A crystal with a chosen electron affinity among films with (001) faces that contain oxygen

Among 12 films with (001) faces that contain oxygen, which one has an electron affinity of 1.986 eV to within 0.100 eV? I find out by calculating candidates one by one with PBEsol, in GPAW 26.7.0. From earlier calculations, the candidates have the band gaps shown here.

```
candidate	crystal structure	film	band gap (eV)
Al2SiO5(001)	Cmcm	4.5 Å	2.8
MgHf2O5(001)	Cmcm	10.4 Å	3.7
Si3GeO8(001)	Immm	9.1 Å	2.2
ZnSnO3(001)	C2/m	15.1 Å	1.7
MgO(001)	rock salt	10.5 Å	3.7
YTaO4(001)	P2_1	5.3 Å	2.5
NaClO4(001)	Cmcm	14.2 Å	5.6
Mg2ZnCdO4(001)	–	12 Å, Cd at the surface	0.5
MgSiO3(001)	C2/m	22.1 Å	2.9
HfO2(001)	rutile	11.2 Å	3.5
HfTiO4(001)	C2/m	14.5 Å	2.9
GeO2(001)	Pbcn	4.8 Å	3.5
```

For films with (001) faces that contain oxygen, earlier results show that a smaller electron affinity mostly comes with a larger band gap. This guides my choice among the candidates.

1. Beginning with Mg2ZnCdO4(001), I get 4.033 eV.
2. Too high. I therefore pick Si3GeO8(001), whose band gap is larger at 2.2 eV, and obtain 5.317 eV.
3. Contrary to the rule of thumb, Si3GeO8(001) lands further from the target. The band gap evidently does not decide everything, and the search goes on. To bring the value down I take MgHf2O5(001), whose band gap of 3.7 eV is larger. It yields 1.784 eV.
4. Since the result lies below the target, I choose a candidate with a smaller band gap. It is HfO2(001) (3.5 eV), and the result is 1.965 eV.

So this is the crystal the search was meant to find.